The question was which of 12 crystals of four elements has a volume per atom of 18.576 Å³, within 0.700 Å³. The volume per atom was calculated with PBEsol in Quantum ESPRESSO, for one candidate at a time.

The following table lists the mean atomic mass of each candidate, as already known:

```
candidate            mean atomic mass (u)
Cr2AlCuSe6 (R3)                        67
ScAlCdAu (F-43m)                       95
RhIrWMo (Pmmm)                        144
MgCr4NiO8 (F-43m)                      30
Ga3As2PO12 (C2)                        32
Ca2NbFeO6 (P4/mmm)                     32
MnFe2NiPt2 (P4/mmm)                   103
ZrHf2Ti2N5 (I4/mmm)                    61
Ta2NbV3N6 (P31m)                       58
AlGa5P3N3 (Cm)                         43
AlIn4Sb3As2 (R3m)                     100
In4CdAs4S (R3m)                        90
```

Earlier results for crystals of four elements show that those with a higher mean atomic mass mostly have a larger volume per atom, and this was used to guide the choice of candidates.

First, In4CdAs4S was calculated, with a result of 27.568 Å³. Too high a result was obtained, and the next candidate, AlGa5P3N3, was picked for its lower mean atomic mass of 43 u. Its result is 15.095 Å³. From a straight line through the last two results, a mean atomic mass of about 56 u would be needed. Ta2NbV3N6, with 58 u, is the closest of those left and gave 11.584 Å³. The rule of thumb did not hold for Ta2NbV3N6: its result lies further from the target. So more than the mean atomic mass counts, and further candidates were calculated. To bring the result up, Cr2AlCuSe6 was taken next, as its mean atomic mass of 67 u is higher. It gave 18.956 Å³. This lies within the tolerance, and the search was stopped after four runs, with this crystal as the result.